Which biaxial strain in the (001) plane gives TiTa2NbC4 (Cmmm) a mean nearest-neighbour distance of 2.2234 Å within 0.0020 Å? Calculations with MACE-MPA-0 in MACE answer this. The accessible settings are limited to -1.6, -0.8, 0, +0.8 and +1.6 %.

The first run, at -0.8 %, gives 2.1927 Å. The current value is too low. It is known that stretching a crystal usually moves its atoms apart. Accordingly, 0 % comes next and yields 2.2065 Å. A linear estimate from the last two points gives about +0.98 %. The closest setting available, +0.8 %, gives 2.2157 Å. A straight line through the last two results puts the target near +1.47 %. We run the nearest available setting, +1.6 %, and get 2.2229 Å. This meets the target within the tolerance, which ends the search.